In this part I wanted to find out at which biaxial strain in the (001) plane the mean nearest-neighbour distance of TiMoCN (Cm) reaches 2.000 Å, within 0.002 Å. To answer this I ran calculations with PBEsol in VASP. Runs were possible only at -3.6, -2.4, -1.2 and 0 %, so I had to choose from these values.

I started at 0 % and got 2.025 Å.

Because stretching a crystal usually moves its atoms apart, and my value was too high, I tried −1.2 % next and obtained 2.012 Å.

A straight line through the last two runs reaches the target at about −2.3 %. The nearest setting I could use was −2.4 %, and it gave 2.000 Å.

The result is within the tolerance, which ended the search after three runs.